The goal is an in-plane stress of 4.70 GPa for ThGeO4 (I4_1/a), within 0.50 GPa, by adjusting the biaxial strain in the (001) plane. The runs below were done with PBEsol in the unnamed code. Of all the settings one might want, only -1.5, -0.75, +0.75 and +1.5 % can actually be computed.

I started at -0.75 %, which gives -2.33 GPa. The value so far is too low. Since more stretching needs more tensile stress, the next setting to try is +0.75 %, which gives 2.26 GPa.

A linear estimate based on the last two runs suggests +1.55 %. The closest setting is +1.5 %, and the calculation there gives 4.45 GPa. This result is close enough to 4.70 GPa, and the search ends after three runs.